Among 15 crystals of two elements, one with an effective hole mass of 0.47 mₑ (within 0.04 mₑ) is sought. Candidates are calculated one after the other with PBE in FLEUR. All structures were relaxed with PBEsol before these calculations were carried out. For each candidate, band gap is already known from earlier calculations and is listed here:

```
candidate             band gap (eV)
SrTe (rock salt)                1.7
CsI (rock salt)                 4.0
IrF3 (R-3c)                     1.2
GaN (wurtzite)                  1.9
Cs3Sb (Fm-3m)                   1.0
BaTe2 (I4/mcm)                  0.3
ZnO (zinc blende)               0.7
Li2Se (antifluorite)            3.0
AlAs (zinc blende)              1.5
GeTe (R3m)                      0.4
Mg3As2 (P-3m1)                  0.9
SiGe (zinc blende)              0.6
TlCl (Cmcm)                     2.3
Mg3P2 (Pn-3m)                   1.1
Li3Bi (Fm-3m)                   0.4
```

For crystals of two elements, earlier results show that a larger band gap mostly goes with a larger effective hole mass. This was used to guide the choice.

The search begins with SrTe. Its effective hole mass comes out as 0.34 mₑ. As the result is below the target, TlCl was chosen next for its larger band gap (2.3 eV). This gives 0.47 mₑ. This crystal is thus the one that was sought, found after two runs.